Using PET-OMat-S in UPET, I calculate the formation energy of 9 crystals of space group Im-3 one at a time until one gives -0.29 eV/atom within 0.01 eV/atom.

For each candidate, the mean nearest-neighbour distance is available from earlier calculations:

| candidate | mean nearest-neighbour distance (Å) |
|---|---|
| CeRu4Sb12 | 2.6833 |
| TaAl12 | 2.7693 |
| Al12W | 2.7336 |
| RhSb3 | 2.6423 |
| CaCu4Sb12 | 2.7503 |
| EuRu4Sb12 | 2.6945 |
| Ga12Mo | 2.7873 |
| CoSb3 | 2.5405 |
| TiGa12 | 2.8193 |

In earlier results for crystals of space group Im-3, the formation energy mostly rises with the mean nearest-neighbour distance, so a larger mean nearest-neighbour distance points to a higher formation energy. I picked candidates on that basis. For CeRu4Sb12, the first candidate, I get -0.31 eV/atom. The last result falls short, so I turn to Al12W, whose mean nearest-neighbour distance of 2.7336 Å is larger. This gives -0.09 eV/atom. A linear estimate gives a mean nearest-neighbour distance of about 2.6879 Å. The nearest remaining candidate is EuRu4Sb12 with 2.6945 Å, and its result is -0.28 eV/atom. So this crystal is the one I was looking for, found after three runs.